Which biaxial strain in the (0001) plane gives VSbSe4 (P6_3/mmc) the wanted mean nearest-neighbour distance

For VSbSe4 (P6_3/mmc), we vary the biaxial strain in the (0001) plane and calculate the mean nearest-neighbour distance with PBE+D3(BJ) in VASP until it meets 2.642 Å, within 0.001 Å. Only the settings -3.6, -2.4, -1.2 and 0 % are available for runs.

The first run, at 0 %, gives 2.655 Å. Because stretching a crystal usually moves its atoms apart, a result that is too high points to −1.2 % as the next setting. That run gives 2.648 Å.

A straight line through the last two runs reaches the target at about −2.2 %. The nearest available setting is −2.4 %, which gives 2.642 Å. This value falls within the tolerance, and the search concludes.